This entry searches 10 crystals that contain nickel for a bulk modulus of 169.07 GPa, within 3.00 GPa. Each candidate is calculated in turn with MACE-MPA-0 in MACE. For each candidate, the volume per atom is known from earlier calculations. The values follow.

\begin{tabular}{lrr}
\hline
candidate & structure & volume per atom (Å³) \\
\hline
ScMnIn2Ni4 & R-3m & 14.780 \\
Co2NiRh & R-3m & 12.117 \\
NiIrRuSi6 & P3m1 & 14.818 \\
ZrNiGe2 & P4/nmm & 16.384 \\
MnFe2Ni & P3m1 & 11.058 \\
Ni6IrRuSi8 & Pm & 12.667 \\
NiPd5Ge3 & Amm2 & 14.962 \\
Fe4Ni3PdB8 & Cm & 8.236 \\
Al2CoNi3 & P4mm & 11.603 \\
Ti2TaCo8Ni & Pmm2 & 11.880 \\
\hline
\end{tabular}

The choice is guided by earlier results for crystals that contain nickel. In these, a larger volume per atom mostly comes with a lower bulk modulus.

1. The first candidate is ZrNiGe2. Its bulk modulus comes out at 116.57 GPa.
2. Too low. Ni6IrRuSi8 is chosen next for its smaller volume per atom of 12.667 Å³. The result is 167.49 GPa.

This crystal is the one sought. The search ends.